Screening crystals that contain nitrogen by band gap: a guide for beginners

In this example we have 9 crystals that contain nitrogen and want to find one whose band gap is 2.11 eV, within 0.08 eV. The band gap is calculated for one candidate at a time, using WC in SIESTA 5.4.2. The geometry of each crystal was taken from a previous relaxation, which used PBE as its method. The following table lists the candidates together with their mean atomic mass, which is already known.

```
candidate	mean atomic mass (u)
NbMoCN (P3m1)	53.7
MgSnN2 (P-6m2)	42.8
CrMoN (P4/nmm)	54.0
Ga3PN2 (Cmc2_1)	44.7
Al2Ga3InN6 (P3m1)	38.5
Mg2SiSnN4 (I-4)	31.4
Si2GeN4 (Pm)	26.4
Sr2InSbN4 (C2/m)	58.5
NbRuCN (P3m1)	55.0
```

We can let earlier results guide the search. Among crystals that contain nitrogen, those with a higher mean atomic mass have mostly shown a smaller band gap. To get started, we calculate Si2GeN4 and obtain 3.48 eV. To bring the value down toward the target, we pick a crystal with a higher mean atomic mass, namely Al2Ga3InN6 with 38.5 u. It yields 0.93 eV. A linear estimate from the last two results gives a mean atomic mass of about 32.9 u. The closest remaining candidate is Mg2SiSnN4, at 31.4 u. The result is 2.10 eV. So this is the crystal we were looking for, with a result close enough to 2.11 eV. The search took three runs.